Task: find the strain along [100] under uniaxial stress at which the volume per atom of Si5Ge4C5 (Cm) reaches 13.636 Å³, within 0.020 Å³. Each trial is an r2SCAN calculation in VASP. Keep in mind that calculations are possible at -3.6, -2.4, -1.2 and 0 % only.

The first run, at 0 %, gives 13.685 Å³. So far the result is too high, and it is known that stretching a crystal usually gives it more volume. The search therefore continues with -1.2 % and obtains 13.602 Å³. Between the neighbouring settings -1.2 % and 0 %, the results bracket 13.636 Å³, yet both miss the tolerance. Of the two, -1.2 % comes closest with 13.602 Å³. Interpolating linearly, the target would be reached near -0.7 %.